We sought which of 13 crystals with the zinc-blende structure has a band gap of 0.448 eV, within 0.080 eV, calculating the band gap one candidate at a time with WC in Elk 10.4.9. All calculations were carried out on structures that had been relaxed beforehand using PBEsol. For every candidate, the mean atomic mass was available beforehand and is given below.

```
candidate,mean atomic mass (u)
SiGe,50.36
ZnTe,96.49
ZnSe,72.18
BAs,42.87
BeS,20.54
ZnO,40.69
InSb,118.29
NbN,53.46
HgS,116.33
InN,64.41
AlP,28.98
WP,107.41
ZnS,48.72
```

In earlier results for crystals with the zinc-blende structure, crystals with a higher mean atomic mass mostly had a smaller band gap, which guides the selection here.

We began with AlP, whose band gap comes out as 1.464 eV.

As the result is too high, InN was taken next because of its higher mean atomic mass, 64.41 u, and it gives 0.000 eV.

A linear estimate from the last two results places the target near a mean atomic mass of 53.57 u. The closest remaining candidate is NbN, with 53.46 u. It gives 0.000 eV.

Being too low, this led us to a candidate with a lower mean atomic mass, namely ZnO (40.69 u), for which the calculation gives 0.598 eV.

On a linear estimate from the two most recent results, the target corresponds to a mean atomic mass near 43.89 u. The closest remaining candidate is BAs, at 42.87 u. Its result is 1.100 eV.

This result for BAs goes against the rule of thumb, moving away from the target, and so the mean atomic mass cannot be all that matters. With the result above the target, we turned to SiGe, whose mean atomic mass of 50.36 u is higher, and found 0.480 eV.

This matches the target of 0.448 eV within the tolerance, so this crystal is the one in question.